The aim is to find the strain along [11-20] under uniaxial stress at which the minimum direct gap of InSe (P6_3/mmc) reaches 0.263 eV, within 0.005 eV. Calculations with LDA+SOC in VASP answer this. Structural relaxation was done separately, using r2SCAN+D3(BJ). Only the settings -1, -0.5, 0 and +0.5 % were available for the runs.

The first run, at 0 %, gives 0.199 eV. The result is below the target. With only one point, the direction is unknown. A run at -0.5 % gives 0.230 eV.

A linear estimate from the last two points puts the target near -1.03 %. We run at -1 %, the closest setting available. The result is 0.262 eV. The result is within the tolerance. No further runs are needed.